We look for the biaxial strain in the (0001) plane that brings the band gap of ZrSn4Se2S8 (P3m1) to 0.688 eV. A deviation of 0.009 eV is allowed. The method is PBE+D3(BJ), in VASP. We can run the calculation at 0, +0.5, +1 and +1.5 % only.

The first run is at 0 %. It gives 0.531 eV. The first run sat at an end of the range. Its value was too low. So only the settings on one side are left. We try +0.5 % next and get 0.602 eV.

From the last two runs, a straight line puts the target at about +1.11 %. The nearest setting is +1 %. There we get 0.670 eV. The last step went the right way, but not far enough. The next run is at +1.5 %, further on. It gives 0.714 eV. Settings +1 % and +1.5 % are neighbours. The target 0.688 eV lies between their results. Neither result is close enough. +1 % comes closest, with 0.670 eV. On a straight line between the two, the target is reached at about +1.20 %.